For Ta6NbC7 (Immm), the biaxial strain in the (010) plane that gives an in-plane stress of −19.41 GPa, within 2.00 GPa, is sought with r2SCAN calculations in the unnamed code. Only the settings -2, -1, +1 and +2 % are available for runs.

Starting at +1 % gives 8.05 GPa. Because more stretching needs more tensile stress, a value that is too high points to −1 %. That setting gives −9.15 GPa.

The last two runs, joined by a straight line, point to about −2.2 %. −2 % is the closest available and gives −19.47 GPa. The run at −2 % lands within tolerance: −19.47 GPa. Total: three runs.

The table below lists each run in the order it was made.

| strain (%) | in-plane stress (GPa) |
|---|---|
| 1 | 8.05 |
| −1 | −9.15 |
| −2 | −19.47 |